At what biaxial strain in the (110) plane is the volume per atom of Ba2ZrTiO6 (P4mm) 13.583 Å³, to within 0.040 Å³? We find out with PBEsol calculations in the unnamed code. Runs are possible only at -3, -2, -1 and 0 %.

A run at −3 % opens the search with 13.131 Å³. With the value too low, the search turns to −1 %, because stretching a crystal usually gives it more volume. The run gives 13.502 Å³. The change points the right way but falls short. We continue to 0 % and get 13.686 Å³. −1 % and 0 % sit next to each other in the list of settings. Their results enclose 13.583 Å³, but each misses it by more than the tolerance. The search stops here with −1 % as the closest, at 13.502 Å³. A straight line between the two points crosses the target near −0.6 %.